Which biaxial strain in the (001) plane yields the wanted density in TiO2 (C2/m)

Which biaxial strain in the (001) plane gives TiO2 (C2/m) a density of 3.776 g/cm³? A deviation of up to 0.006 g/cm³ is accepted. The density is calculated with PBEsol in VASP. The choice of setting is limited to -3, -2, -1 and 0 %.

The first run, at 0 %, gives 3.732 g/cm³. The result is too low, and stretching a crystal usually lowers its density. So -2 % is the next setting. It yields 3.819 g/cm³. The linear estimate from the last two runs is about -1.0 %. We take -1 %, the nearest available, and obtain 3.777 g/cm³. This meets the target, 3.776 g/cm³, within the tolerance. The search took three runs.